Using LDA in CP2K 2026.2, the biaxial strain in the (001) plane was adjusted from run to run to bring the maximum zone-centre phonon frequency without LO shift of Si (Ia-3) to 447 cm⁻¹, within 2 cm⁻¹. The available settings are limited to -1.5, 0, +1.5 and +3 %.

At 0 %, the starting point, the result is 461 cm⁻¹. Being too high, the first result leaves the direction open. A second run at +3 % returns 439 cm⁻¹. Drawing a straight line through the last two results puts the target near +1.9 %. At +1.5 %, the nearest setting available, the value is 448 cm⁻¹. The result falls within the tolerance, which completes the search.

Each run mentioned above appears in the table that follows, listed in the order in which it was carried out.

\begin{tabular}{lr}
\hline
strain (\%) & max. phonon at Γ, no LO shift (cm⁻¹) \\
\hline
0 & 461 \\
3 & 439 \\
1.5 & 448 \\
\hline
\end{tabular}